We look for a crystal among 11 crystals that contain nickel with a Debye temperature of 245 K, to within 10 K. Each run covers one candidate, with PET-OMAD-S in UPET 0.3.1.

Earlier calculations have already provided the mean nearest-neighbour distance of every candidate:

| candidate | structure | mean nearest-neighbour distance (Å) |
|---|---|---|
| Al4Ni3Pt | Im-3m | 2.53 |
| Ni8WMo | P4/m | 2.50 |
| HfNiGe | half-Heusler | 2.51 |
| Sc4Ni3PdSb4 | P-43m | 2.63 |
| Mg4NiAg3Sb4 | P-43m | 2.67 |
| MgNiO3 | R-3 | 1.89 |
| ZnNiCu2 | P4/mmm | 2.50 |
| TiNiSi | Pnma | 2.38 |
| YNi2Si2 | I4/mmm | 2.43 |
| Ni3Pb2O2 | R-3m | 2.10 |
| LuNi2 | cubic Laves | 2.61 |

For crystals that contain nickel, earlier results link a larger mean nearest-neighbour distance mostly to a lower Debye temperature. The next candidate is chosen accordingly. Run 1, Ni3Pb2O2: 257 K. The result is above the target, so the next candidate has a larger mean nearest-neighbour distance. TiNiSi, at 2.38 Å, gives 598 K. The result for TiNiSi runs against the rule of thumb, showing that mean nearest-neighbour distance is not the only factor. We continue. Since the value is too high, we pick Sc4Ni3PdSb4, whose mean nearest-neighbour distance is larger at 2.63 Å. The result is 356 K. Since the value is too high, we pick Mg4NiAg3Sb4, whose mean nearest-neighbour distance is larger at 2.67 Å. The result is 240 K. With the target, 245 K, met, this is the crystal sought. The search ends after four runs.